Determination of the thickness of a film with (11-20) faces that yields a prescribed band gap in CdZnS2 (P3m1)

At which thickness of a film with (11-20) faces does the band gap of CdZnS2 (P3m1) come to 2.505 eV, within 0.030 eV? This is determined below with PBEsol in Quantum ESPRESSO 7.5. The settings considered here are restricted to 3.9, 5.9, 7.9 and 9.8 Å.

Starting at 9.8 Å, the calculation gives 1.928 eV. The first calculation used the setting at one end of the range and gave a value below the target. The search was accordingly restricted to the remaining side, where 5.9 Å yielded 2.198 eV. Since the target was approached but not reached, the setting is moved further, to 3.9 Å, resulting in 2.507 eV. This lies within the tolerance, and the search was concluded after three runs.

All runs described above are listed in the table below in the order in which they were performed.

```
thickness (Å)  band gap (eV)
9.8                    1.928
5.9                    2.198
3.9                    2.507
```